# Share of Hf replaced by Sn and the formation energy of ZrHf3Se8 (single layer)

We seek the share of Hf replaced by Sn at which ZrHf3Se8 (single layer) has a formation energy of -1.022 eV/atom, within 0.040 eV/atom. The answer comes from PBEsol calculations in VASP. The available settings are 0, 33.3, 66.7 and 100 %. No others can be used.

At 0 %, the first run yields -1.314 eV/atom. The search started from an extreme setting. That run gave a value that was too low. All remaining settings therefore lie on one side. The next choice was 66.7 %, which gave -0.772 eV/atom.

By a linear estimate from the last two runs, the target lies near 36 %. The closest setting is 33.3 %. Its result is -1.032 eV/atom. This meets the target of -1.022 eV/atom within the tolerance. The search ends after three runs.